Screening of crystals that contain molybdenum for formation energy

The objective is to find, among 12 crystals that contain molybdenum, a crystal whose formation energy is -0.084 eV/atom within 0.020 eV/atom. Each candidate is calculated separately with PBEsol in Quantum ESPRESSO. The table below lists the mean nearest-neighbour distance of each candidate, as known from earlier calculations.

| candidate | structure | mean nearest-neighbour distance (Å) |
|---|---|---|
| V2Mo2Si5Ge3 | Amm2 | 2.577 |
| Sc3MoN | Pm-3m | 2.351 |
| Ti2NiMo | P4/mmm | 2.641 |
| Nb3Al2Mo3 | R32 | 2.582 |
| MoGe | P2_13 | 2.484 |
| NbMo3 | P2/m | 2.729 |
| IrMoSi | half-Heusler | 2.511 |
| TiNbMo2 | Cmmm | 2.694 |
| TaMo2 | I4/mmm | 2.727 |
| WMoSbP3 | Cm | 2.379 |
| TiAlMo2 | P4/mmm | 2.626 |
| HfTiMo2Si4 | Pm | 2.531 |

For crystals that contain molybdenum, earlier results indicate that the formation energy is mostly higher where the mean nearest-neighbour distance is larger. This trend is used to select the next candidate. Starting with Sc3MoN, the calculation yields a formation energy of -0.612 eV/atom. With the result too low, a candidate with a larger mean nearest-neighbour distance is selected, namely TiNbMo2 at 2.694 Å. It yields -0.082 eV/atom. The crystal sought has thus been found after two runs.